We vary the biaxial strain in the (001) plane for HfTi2N3 (I4/mmm). The goal is a volume per atom of 10.82 Å³, within 0.02 Å³. The calculations use PBE in VASP 6.6.1. The calculations can be done only at 0, +0.75, +1.5 and +2.25 %.

We begin with 0 %. This gives 10.44 Å³. Our value is too low. It is known that stretching a crystal usually gives it more volume. This points to +1.5 % as the next setting. With +1.5 %, the value is 10.68 Å³.

A linear estimate from the last two runs points to about +2.38 %. We take the nearest setting, +2.25 %. The result is 10.81 Å³. This result matches 10.82 Å³ within the tolerance. So the search is complete.

All runs just described are gathered in the table below. Read it from top to bottom to follow the order of the work.

```
strain (%)  volume per atom (Å³)
0                          10.44
1.5                        10.68
2.25                       10.81
```